## Choosing the pressure that gives CdSn3O4 (Pmm2) a wanted density

We look for the pressure at which CdSn3O4 (Pmm2) has a density of 6.541 g/cm³. A deviation of up to 0.050 g/cm³ is accepted. The calculations use PBE+D3(BJ) in VASP 6.6.1. Runs can be carried out at 0, 1.5, 3, 4.5 and 6 GPa and at no other settings.

The first setting tried is 0 GPa. The calculation gives 6.454 g/cm³.

At this point the value is too low. The relevant fact is that pressure raises the density. This points to 3 GPa as the next setting. The run gives 6.896 g/cm³.

Since the target lies between the results at 0 GPa and 3 GPa, the search moves to 1.5 GPa. This gives 6.698 g/cm³.

The settings 0 GPa and 1.5 GPa are neighbours. The target of 6.541 g/cm³ lies between their results. Neither result is within the tolerance. The closer one comes from 0 GPa, with 6.454 g/cm³. A straight line between the two results reaches the target at about 0.5 GPa.